At which share of Cd replaced by Mg does the formation energy of ZnCd3Te4 (Cm) come to −0.374 eV/atom, within 0.020 eV/atom? The search answers this with PBEsol calculations in GPAW. Calculations are available only at 0, 33.3, 66.7 and 100 %.

The starting point is 66.7 %. There the value is −0.589 eV/atom. The target is higher than this. To learn which way to go, a second run is made at 100 %. It yields −0.700 eV/atom.

The straight line through the last two points gives 2 %. The nearest possible setting is 0 %. There the value is −0.372 eV/atom. The target of −0.374 eV/atom is reached within the tolerance. The search ends after three runs.